### Screening crystals of four elements by band gap

I searched 10 crystals of four elements for a band gap of 2.877 eV, allowing 0.100 eV either way, calculating one candidate at a time with PBEsol in GPAW 26.7.0. The geometries were relaxed with LDA in a separate step before I ran these calculations.

For all candidates the mean atomic mass was known beforehand, as listed here.

```json
[
  {"candidate": "Al2GaInSe6", "structure": "R3", "mean atomic mass (u)": 71},
  {"candidate": "HfSn2Pb3O9", "structure": "Cmmm", "mean atomic mass (u)": 79},
  {"candidate": "Zr2TaWSi4", "structure": "Pm", "mean atomic mass (u)": 82},
  {"candidate": "Ge2SnTe2Se", "structure": "P3m1", "mean atomic mass (u)": 100},
  {"candidate": "Sr2HfTiO6", "structure": "I4/m", "mean atomic mass (u)": 50},
  {"candidate": "Al4Ga4P3N5", "structure": "I-42m", "mean atomic mass (u)": 34},
  {"candidate": "Ca2ZrTiO6", "structure": "I4/m", "mean atomic mass (u)": 32},
  {"candidate": "Ti2Fe4SnC", "structure": "P4/mmm", "mean atomic mass (u)": 56},
  {"candidate": "SiGeN2O", "structure": "P2_1", "mean atomic mass (u)": 29},
  {"candidate": "In3Au2Pd2Sn", "structure": "Amm2", "mean atomic mass (u)": 134}
]
```

Earlier results show that, among crystals of four elements, a higher mean atomic mass mostly goes with a smaller band gap. This guided which candidate I tried next.

I started with Al4Ga4P3N5, whose band gap came out as 0.000 eV. To bring the value up, I turned to a crystal with a lower mean atomic mass. That was SiGeN2O, at 29 u, which gave 4.052 eV. The result was above the target, so the next run was Ca2ZrTiO6, with its higher mean atomic mass of 32 u. It gave 2.933 eV. That matches the target of 2.877 eV within the tolerance, which makes this crystal the one sought. The search took three runs.